### Worked example: choosing from chlorine-doped crystals by change in volume per atom

Worked exercise: from a list of 12 chlorine-doped crystals, identify one with a change in volume per atom of 3.96 %, give or take 0.20 %. The calculations use r2SCAN in the unnamed code and are done one by one. From earlier calculations, the distance to the site's neighbours of each candidate is already known, as listed below.

```
candidate,crystal structure,defect,mean distance to neighbours (Å)
AgPdF6,P-1,"Cl-doped, cell of 48 atoms",2.2549
MoN,P6_3mc,"Cl-doped, cell of 32 atoms",2.4195
Nb6AlSiC4,P-6m2,"Cl-doped, cell of 48 atoms",2.5067
Sr2Cu6P5,I4/mmm,"Cl-doped, cell of 26 atoms",2.8192
SnTe,rock salt,"Cl-doped, cell of 32 atoms",3.2094
MnHO2,P2_1/c,"Cl-doped, cell of 32 atoms",1.9360
Ba3SrTa2O9,P6_3/m,"Cl-doped, cell of 30 atoms",3.0640
SrSnO3,Imma,"Cl-doped, cell of 40 atoms",2.4624
LaMo6S8,R-3,"Cl-doped, cell of 30 atoms",2.5979
La4Se3S,Pm-3m,"Cl-doped, cell of 32 atoms",3.1791
Cd5SeS4,R3m,"Cl-doped, cell of 30 atoms",2.7846
Zr2W2C3,R3m,"Cl-doped, cell of 28 atoms",2.5466
```

We are guided by earlier results for chlorine-doped crystals: within this group, a larger distance to the site's neighbours mostly goes with a smaller change in volume per atom.

For the first candidate, Cl-doped La4Se3S, we obtain a change in volume per atom of 0.27 %.

The target has not been reached, and so the next choice is Cl-doped Zr2W2C3, with a smaller distance to the site's neighbours (2.5466 Å). This gives 3.85 %.

This is the crystal that meets the target of 3.96 %, and we stop after two runs.